**Which biaxial strain in the (11-20) plane gives La2O3 (P-3m1) the density we want**

For La2O3 (P-3m1), I look for the biaxial strain in the (11-20) plane at which the density comes to 6.68 g/cm³, within 0.01 g/cm³, using PBEsol in VASP. The available runs cover -2, -1, 0, +1 and +2 %, with nothing in between.

The first run, at 0 %, gives 6.79 g/cm³. So far the value comes out too high. I choose +1 % next because stretching a crystal usually lowers its density, and it gives 6.72 g/cm³.

Drawing a straight line through the last two results, I expect the target near +1.6 %. I run the nearest available setting, +2 %, and get 6.65 g/cm³. Although 6.68 g/cm³ falls between the results for the neighbouring settings +1 % and +2 %, neither of them comes within the tolerance, so the search ends without a match. Of the two, +2 % comes closest with 6.65 g/cm³, and interpolating linearly between them puts the target near +1.6 %.